# Finding the share of Ag replaced by Cu that gives Ag4SO (P-43m) a chosen lattice parameter a

Using MACE-MPA-0 in MACE, we look for the share of Ag replaced by Cu that brings the lattice parameter a of Ag4SO (P-43m) to 4.80 Å, within 0.05 Å. The runs can only be made at the following settings: 0, 25, 50 and 100 %.

We start at 0 %. This gives 5.13 Å. The first run was made at an extreme setting, and the result was above the target. This leaves settings on one side only. We therefore try 25 % next and obtain 5.01 Å.

Following a straight line through the last two points, the target should lie near 69 %. So the next run is at 50 %, the closest setting, and gives 4.90 Å. We are closer now, but not yet there. Going further in the same direction, to 100 %, yields 4.63 Å. No available setting meets the tolerance. The neighbouring settings 50 % and 100 % give results on either side of 4.80 Å, and of these 50 % comes closest with 4.90 Å. Interpolating linearly between them, the target would be reached at about 69 %.